**Screening crystals that contain silicon for a chosen minimum direct gap**

Aim: find which of 10 crystals that contain silicon reaches a minimum direct gap of 4.14 eV, give or take 0.20 eV. Method HSE06@PBE, program GPAW 26.7.0, one crystal at a time. The structures were relaxed beforehand with PBEsol, not with the method used here. The mean atomic mass is already known for every candidate:

| candidate | structure | mean atomic mass (u) |
|---|---|---|
| Si7Ge3 | Imm2 | 41 |
| SnSiO4 | P6_3 | 35 |
| HfSi2SnO8 | Pmmm | 40 |
| Si2Se3S | C2 | 54 |
| Si3GeO8 | P-4 | 24 |
| SiTeO4 | Cmmm | 37 |
| Hf2SiSnO8 | Imm2 | 53 |
| Mg2HfSiO6 | Cc | 35 |
| Zr3Si3N8 | C2 | 34 |
| SiO2 | Ima2 | 20 |

For crystals that contain silicon, earlier results suggest that the minimum direct gap is mostly smaller where the mean atomic mass is higher. I pick candidates on that basis. I begin with Si7Ge3 and get 1.36 eV. Since the value is too low, I pick Si3GeO8, whose mean atomic mass is lower at 24 u. Result: 7.11 eV. Drawing a straight line through the last two points, I expect the target near a mean atomic mass of 33 u. I take Zr3Si3N8 (34 u) and get 2.85 eV. No match found. I made three runs in total. The data so far and the search rule suggest the crystal should have a mean atomic mass from 24 u to 34 u, but every candidate left untried falls outside that range. The closest was Zr3Si3N8 (2.85 eV).